The bulk modulus of InAs (zinc blende) as a function of share of As replaced by P

The aim is to find the share of As replaced by P that brings the bulk modulus of InAs (zinc blende) to 57.19 GPa within 0.80 GPa, using SevenNet-l3i5 calculations performed in SevenNet. The available runs are restricted to the settings 0, 25, 50, 75 and 100 %.

The search starts at 25 %, where the result is 49.22 GPa.

As the value is too low and its dependence on the setting is not yet known, the next run is placed at 50 %. It gives 51.11 GPa.

Moving further in the same direction, to 75 %, gives 56.96 GPa, since the previous step was insufficient.

The value is within the tolerance of the target, so the search stops here, after three runs in total.